Calculations with r2SCAN in the unnamed code are used to find, among 9 films with (001) faces, a crystal with a net spin moment per atom of 1.1 μB, within 0.1 μB. The candidates are treated one at a time. The crystal structures used in these calculations had previously been relaxed with PBEsol. Earlier calculations provide the density of states near the Fermi level for every candidate. These values are collected below.

| candidate | crystal structure | film | DOS within 0.2 eV of the Fermi level (states/eV per atom) |
|---|---|---|---|
| Ni4Pd2Pt3(001) | – | 12 Å, Pd at the surface | 1.1 |
| CoCu(001) | P2/m | 12.1 Å | 0.5 |
| SrVPbO4(001) | – | 13 Å, Pb at the surface | 0.4 |
| FeGe(001) | P2_13 | 6.9 Å | 0.6 |
| FeCo(001) | Imma | 7.9 Å | 0.6 |
| Ni4Cu2Pt3(001) | – | 12 Å, Cu at the surface | 1.0 |
| Fe2Si(001) | I4/mmm | 8.8 Å | 0.8 |
| Sr2VO4(001) | I4/mmm | 6.3 Å | 0.4 |
| SrCaVO4(001) | – | 13 Å, Ca at the surface | 0.4 |

Earlier results for films with (001) faces show that those with a higher density of states near the Fermi level mostly also have a larger net spin moment per atom. This tendency guides the choice of candidates here.

For SrCaVO4(001), the first crystal considered, the net spin moment per atom comes out as 0.1 μB. Since the result falls short of the target, the next candidate is chosen with a higher density of states near the Fermi level. This is Fe2Si(001), with a density of states near the Fermi level of 0.8 states/eV per atom, and its calculation yields 1.4 μB. To lower the result, a candidate with a lower density of states near the Fermi level is selected, namely FeGe(001) (0.6 states/eV per atom). It yields 1.0 μB. The result matches the target of 1.1 μB within the tolerance, so this crystal is identified as the one sought.